Volume per atom of NbH (I4/mmm) as a function of biaxial strain in the (001) plane

For NbH (I4/mmm), the volume per atom is to be brought to 9.782 Å³, within 0.010 Å³, by choice of biaxial strain in the (001) plane. Each run is a calculation with PBEsol in VASP 6.6.1. The calculations are restricted to the settings -1.5, -0.75, 0, +0.75 and +1.5 %.

Starting at -1.5 % gives 9.750 Å³.

With the value too low, the next setting is chosen on the side indicated by physics: stretching a crystal usually gives it more volume. This gives 0 %, with the result 9.834 Å³.

Fitting a straight line to the last two runs gives roughly -0.93 %. The closest setting is -0.75 %, where the value is 9.785 Å³.

The result lies within the tolerance, and the search stops here, after three runs.